**Finding the strain along [100] under uniaxial stress that gives NbWMo2S8 (Pmm2) a target density**

Using GFN1-xTB in tblite 0.8.0, we looked for the strain along [100] under uniaxial stress at which the density of NbWMo2S8 (Pmm2) equals 5.83 g/cm³ to within 0.01 g/cm³. Because runs can only be done at 0, +0.8, +1.6 and +2.4 %, the question has to be settled at one of these settings.

The first run, at 0 %, gives 5.86 g/cm³.

Our current value is too high. Physics points the way here: stretching a crystal usually lowers its density. Following that, we moved to +0.8 % and obtained 5.83 g/cm³.

This lies within the tolerance of the target, so the search ends here, after two runs.